Using MACE-MPA-0 in MACE 0.3.16, the formation energy is calculated for candidates from a set of 11 crystals that contain bismuth, one after another, until one reaches −1.0721 eV/atom within 0.1000 eV/atom.

Values of the volume per atom for the candidates are known from earlier calculations and are collected below.

| candidate | volume per atom (Å³) |
|---|---|
| SnPbBi2O6 (R32) | 17.54 |
| KZr2BiO6 (C2/m) | 18.93 |
| Ba2ScBiO6 (R-3) | 15.29 |
| Bi4TeSeO4 (C2/m) | 19.82 |
| BiSI (Pnma) | 33.62 |
| NaAu4Bi2 (R-3m) | 23.10 |
| In12BiSb4AsP6 (Cm) | 30.87 |
| K5Sr2Bi3 (I4/mmm) | 44.77 |
| Ga3InBi4 (Cm) | 34.15 |
| Ca2TaBiO6 (C2/m) | 14.37 |
| GaBi (CsCl type) | 25.56 |

Earlier results for crystals that contain bismuth show that those with a larger volume per atom mostly have a higher formation energy. This guides the choice of candidates. Starting with Ga3InBi4, the search obtains a formation energy of 0.0206 eV/atom. This is too high, so the next candidate should have a smaller volume per atom: GaBi, with 25.56 Å³. It gives 0.0883 eV/atom. The value for GaBi runs against the expected trend and lies further from the target. Other factors besides the volume per atom play a part, and the search continues. Since the result is above the target, a crystal with a smaller volume per atom is chosen next. This is Ba2ScBiO6, whose volume per atom is 15.29 Å³, and its result is −2.5576 eV/atom. The last two results, joined by a straight line, indicate a volume per atom of about 21.06 Å³. The next candidate is therefore Bi4TeSeO4, whose volume per atom of 19.82 Å³ is closest, and the calculation gives −1.0644 eV/atom. This crystal meets the target of −1.0721 eV/atom within the tolerance, and the search ends after four runs.